## Which pressure gives HfTiSnPbO6 (F-43m) the mean nearest-neighbour distance I want

This page records a search for the pressure that brings the mean nearest-neighbour distance of HfTiSnPbO6 (F-43m) to 2.1466 Å (tolerance 0.0020 Å), using PBE in VASP. The only settings available for runs are 0, 3, 6 and 9 GPa.

I began with 0 GPa and got 2.1592 Å. The result so far is too high. Since pressure usually brings the atoms closer together, I moved to 3 GPa, which gives 2.1468 Å. That is close enough to 2.1466 Å, so I ended the search here.